## Which of the films that contain tellurium reaches a target electron affinity

Among 13 films that contain tellurium, we look for one with an electron affinity of 4.01 eV, within 0.06 eV, calculating each candidate separately with PBE in CP2K. The crystal structures had been relaxed with PBEsol before these calculations. Earlier calculations give the band gap for every candidate, as shown in the table.

| candidate | crystal structure | film | band gap (eV) |
|---|---|---|---|
| Ge3Te2S(010) | Cm | 6.1 Å | 0.519 |
| ZnTe(10-10) | wurtzite | 14.8 Å | 1.643 |
| BaLiTeF(100) | P4/nmm | 6.7 Å | 1.610 |
| VSbTe4(100) | Pmn2_1 | 3.6 Å | 0.608 |
| Ge4SnTe4Se(11-20) | R3m | 6.3 Å | 0.448 |
| ScGe2SbTe5(010) | Cm | 8.9 Å | 0.252 |
| Sb4Te3Se3(010) | C2/m | 6.2 Å | 0.000 |
| Cd2Hg3Te3Se2(100) | Imm2 | 9.0 Å | 0.927 |
| Hg5TeSe2S2(100) | Imm2 | 8.7 Å | 0.475 |
| Pb5TeS4(110) | I4/m | 20.1 Å | 0.567 |
| Sc2GeTe2Se2(100) | Imm2 | 14.0 Å | 0.335 |
| ZnGa2TeS3(101) | – | 9 Å, Te at the surface | 1.537 |
| Zn2CdTe3(100) | I-4m2 | 6.6 Å | 1.508 |

Earlier results indicate that, for films that contain tellurium, the electron affinity is mostly smaller where the band gap is larger. The choice of candidates follows this pattern.

Calculating VSbTe4(100) first gives an electron affinity of 4.32 eV.

This is too high, so a crystal with a larger band gap is tried next: Zn2CdTe3(100), whose band gap is 1.508 eV. It gives 3.60 eV.

A linear estimate based on the last two results points to a band gap of about 0.996 eV, and Cd2Hg3Te3Se2(100), the nearest remaining candidate at 0.927 eV, yields 4.10 eV.

No match was found. The expected band gap lies between 0.927 eV and 1.508 eV, based on the results collected and on the rule that steered the search. None of the candidates not yet tried falls inside this interval. The one that came closest was Cd2Hg3Te3Se2(100), with 4.10 eV.